Tuning the band gap of GaIn3S4 (Cm) by biaxial strain in the (100) plane

At which biaxial strain in the (100) plane does the band gap of GaIn3S4 (Cm) reach 1.29 eV, within 0.04 eV? We answered this with calculations using TPSSh in VASP 6.6.1. All structures were relaxed with r2SCAN+D3(BJ) before these calculations. Calculations are available only at -2, -1, 0, +1 and +2 %, so the answer is limited to these settings.

Starting at +2 %, we obtain 1.17 eV. With the first run at an extreme setting giving too low a value, there was only one way to go, and +1 % was run next, giving 1.38 eV. The neighbouring settings +1 % and +2 % bracket the target of 1.29 eV, but both results fall outside the tolerance, and the search stops without a match. The nearest result is 1.38 eV at +1 %. Joining the two results by a straight line gives about +1.4 % for the target.